# The biaxial strain in the (001) plane at which CsCl (rock salt) attains a chosen static permittivity

We next determine the biaxial strain in the (001) plane that gives CsCl (rock salt) a static permittivity of 6.2, within 0.1, through a series of PBEsol calculations in Quantum ESPRESSO 7.5. Runs are available at -2, -1, 0, +1 and +2 % and at no other settings.

A first run at 0 % returns 6.0. This is too low, and a single run does not tell us which way to go, so we made a second run at +1 %. It gives 6.3. The result falls within the tolerance, so this setting is the one we keep.